Among 9 crystals of space group R3 that contain germanium, which one has a density of states near the Fermi level of 0.9 states/eV per atom, within 0.1 states/eV per atom? We calculate the density of states near the Fermi level one candidate at a time with PBE in Quantum ESPRESSO 7.5. To guide the choice, this is the mean atomic mass of every candidate, already known:

| candidate | mean atomic mass (u) |
|---|---|
| CoCuGe2O6 | 36.37 |
| Co3PtSi3Ge | 66.10 |
| Co3PdSi3Ge | 55.01 |
| Ni4Si3Ge | 48.96 |
| Co3NiSi3Ge | 49.05 |
| Co3Ni3RuGe | 65.82 |
| Co3RuSi3Ge | 54.34 |
| Ta3Co3RuGe | 111.67 |
| Mn3CrGe4 | 63.42 |

So, going by earlier results for crystals of space group R3 that contain germanium, a higher mean atomic mass mostly means a higher density of states near the Fermi level, and that is how the candidate is chosen.

We start with Co3NiSi3Ge, and its density of states near the Fermi level comes out as 0.4 states/eV per atom. We're below the target, so we pick Co3PtSi3Ge, whose mean atomic mass of 66.10 u is higher. That gives 0.5 states/eV per atom. Since that is too low, Ta3Co3RuGe, with a higher mean atomic mass of 111.67 u, is next. Result: 0.9 states/eV per atom. This is the one we wanted, and the search ends after three runs.